### Finding a crystal with a set maximum zone-centre phonon frequency without LO shift among crystals of space group P6_3/mmc

The question for this entry: which of 11 crystals of space group P6_3/mmc has a maximum zone-centre phonon frequency without LO shift of 246 cm⁻¹, within 20 cm⁻¹? We calculate the maximum zone-centre phonon frequency without LO shift with LDA in SIESTA, one candidate at a time. The table below lists the volume per atom of each candidate, taken from earlier calculations.

| candidate | volume per atom (Å³) |
|---|---|
| LiNbO2 | 9.21 |
| Na3As | 23.42 |
| SrRhAs | 21.98 |
| LiYO2 | 14.54 |
| NaTaO2 | 10.45 |
| BaInP | 27.85 |
| Na3Bi | 28.88 |
| AgSnB | 17.12 |
| MoSe2 | 19.65 |
| Na3Sb | 27.38 |
| AgGeB | 14.44 |

Earlier results for crystals of space group P6_3/mmc show that those with a larger volume per atom mostly have a lower maximum zone-centre phonon frequency without LO shift. We use this to guide the choice among the candidates.

For AgGeB, the first candidate, the maximum zone-centre phonon frequency without LO shift is 696 cm⁻¹. To bring the value down we choose a larger volume per atom: Na3Sb has 27.38 Å³ and gives 207 cm⁻¹. That is too low, so next we take a crystal with a smaller volume per atom: Na3As, whose volume per atom is 23.42 Å³. It gives 224 cm⁻¹. Fitting a straight line to the last two results gives an estimated volume per atom of 18.30 Å³. AgSnB, at 17.12 Å³, is the best match left. It yields 593 cm⁻¹. A straight line through the last two results puts the target at a volume per atom of about 23.04 Å³. Of the candidates left, SrRhAs comes nearest (21.98 Å³), and it gives 264 cm⁻¹. The result lies within the tolerance, so this crystal is the one we wanted.